Choosing the pressure for a desired volume per atom in NaYS2 (R-3m)

The aim of this search is to find the pressure at which the volume per atom of NaYS2 (R-3m) reaches 21.22 Å³, within 0.04 Å³. The question is answered with PBEsol calculations in VASP 6.6.1. Runs can be carried out only at 0, 0.5, 1 and 2 GPa, so the answer has to be found among these settings.

The first calculation, at 0 GPa, gives 22.06 Å³. Pressure lowers the volume per atom, as is known from physics. With the current value too high, this fixes the side on which the next setting lies, and 0.5 GPa was therefore run. Its result was 21.84 Å³. A straight line through the last two results reaches the target at about 1.91 GPa. The nearest available setting is 2 GPa, which gives 21.23 Å³. This result lies close enough to the target, so no further runs are needed.

The table below lists all of the runs described above, in the order in which they were carried out.

| pressure (GPa) | volume per atom (Å³) |
|---|---|
| 0 | 22.06 |
| 0.5 | 21.84 |
| 2 | 21.23 |